Using UPET with PET-OMat-S, we determine the pressure at which the lattice parameter c of BaSrHf2O6 (P4/mmm) comes to 8.237 Å, allowing a tolerance of 0.007 Å. Runs are limited to 0, 2.5, 5, 7.5 and 10 GPa, and no intermediate settings are available.

Starting at 0 GPa, we obtain 8.338 Å. So far the value is too high. It is known that pressure usually shortens the lattice parameters. The search therefore moves to 2.5 GPa, which gives 8.296 Å. From the last two runs, a linear estimate puts the target at roughly 6.0 GPa. The run at 5 GPa, the nearest available setting, gives 8.257 Å. This step went the right way without reaching the target. Continuing in the same direction to 7.5 GPa gives 8.220 Å. None of the available settings gives a result within the tolerance of the target value. The target, 8.237 Å, lies between the results for 5 GPa and 7.5 GPa, which are adjacent settings. The closest result is 8.220 Å, for 7.5 GPa, and a straight line between the two results meets the target at about 6.4 GPa.